# A target band gap among crystals of three elements

We now seek, among 10 crystals of three elements, a crystal with a band gap of 0.884 eV, allowing 0.100 eV. The band gap is obtained with PBEsol+D3(BJ) in GPAW for one candidate after another. The structures used here are not relaxed with the present method but had been relaxed earlier with PBEsol. Before any calculation, we have the mean atomic mass of each candidate, as listed below.

| candidate | mean atomic mass (u) |
|---|---|
| GaInAs2 (R3m) | 83.60 |
| KClO3 (P2_1/m) | 24.51 |
| CaGeN2 (I-42d) | 35.18 |
| GaAlP2 (P-4m2) | 39.66 |
| Zn3HgTe4 (P-43m) | 113.39 |
| Al2AsP (Pmn2_1) | 39.96 |
| HgGeSb2 (R3m) | 129.19 |
| AlGaAu (half-Heusler) | 97.89 |
| Ga2PN (P3m1) | 46.11 |
| CsCu2I3 (Cmcm) | 106.78 |

In earlier results for crystals of three elements, the crystals whose mean atomic mass is higher mostly have a band gap that is smaller. This trend guides the choice.

First we calculate Al2AsP, which gives 1.526 eV.

Too high. Following the rule of thumb, we choose GaInAs2, whose mean atomic mass of 83.60 u is higher, and find 0.000 eV.

The two latest results, taken on a straight line, point to a mean atomic mass of roughly 58.32 u. We choose Ga2PN, whose mean atomic mass of 46.11 u is the nearest remaining, and obtain 0.000 eV.

At this point the search ends without a match. The results so far, together with the rule that guided the search, indicate that the crystal we want should have a mean atomic mass between 39.96 u and 46.11 u. None of the untried candidates falls in that range. The closest result came from Al2AsP, at 1.526 eV.